Screening crystals that contain silver for a given value of maximum zone-centre phonon frequency without LO shift

The task is to find, among 14 crystals that contain silver, a crystal whose maximum zone-centre phonon frequency without LO shift lies within 20.00 cm⁻¹ of 85.77 cm⁻¹. Candidates are calculated one after the other with SevenNet-l3i5 in SevenNet. Each candidate's mean atomic mass is known beforehand and is shown in the following table.

<table>
<tr><th>candidate</th><th>mean atomic mass (u)</th></tr>
<tr><td>Li2AgSbBr6 (Fm-3m)</td><td>72.3</td></tr>
<tr><td>Na3AgO3 (P4_2/mnm)</td><td>32.1</td></tr>
<tr><td>InCu7Ag2Sn2 (P3m1)</td><td>84.4</td></tr>
<tr><td>CoAgSb4 (P2_1/c)</td><td>109.0</td></tr>
<tr><td>Cu3Ag2 (R-3m)</td><td>81.3</td></tr>
<tr><td>InAgSnO4 (Pmc2_1)</td><td>57.9</td></tr>
<tr><td>AlGaAg2O4 (P-3m1)</td><td>47.1</td></tr>
<tr><td>Al3Co2Ag2 (Cm)</td><td>59.2</td></tr>
<tr><td>AgRe4 (I4/mmm)</td><td>170.5</td></tr>
<tr><td>Ag3Pd3Sn2 (Pmm2)</td><td>110.0</td></tr>
<tr><td>YAgO2 (R-3m)</td><td>57.2</td></tr>
<tr><td>AgSn3 (Cmmm)</td><td>116.0</td></tr>
<tr><td>Cu5AgPb2 (Amm2)</td><td>105.0</td></tr>
<tr><td>Cu5AgSb2 (Amm2)</td><td>83.6</td></tr>
</table>

Since earlier results for crystals that contain silver show that those with a higher mean atomic mass mostly have a lower maximum zone-centre phonon frequency without LO shift, the mean atomic mass of each candidate offered a guide to where its maximum zone-centre phonon frequency without LO shift would lie. Starting with Cu5AgSb2, the calculation gives 201.48 cm⁻¹. The result lies above the target. The next candidate therefore has a higher mean atomic mass: Cu5AgPb2, at 105.0 u, which gives 191.25 cm⁻¹. This is too high, so a crystal with a higher mean atomic mass is next: AgSn3, whose mean atomic mass is 116.0 u. It gives 95.53 cm⁻¹. The crystal therefore meets the condition, and no further candidates need to be checked.